Here we're looking for the shear strain between [110] and [001] that gives CaFe2As2 (I4/mmm) a mean nearest-neighbour distance of 2.436 Å, within 0.002 Å. The calculations are done with PBEsol in VASP. We can only run it at 0, +2.25, +4.5 and +6.75 %, so those are the settings to pick from.

First try: 0 %, which gives 2.448 Å.
Too high on the first try, and that was at the end of the range, so there is nothing further in that direction. We go to +4.5 %, which comes out at 2.426 Å.
A straight line through the last two runs hits the target at about +2.5 %. The nearest setting we can use is +2.25 %, which gives 2.437 Å.
This result meets the target within the tolerance, and with three runs made, we're finished.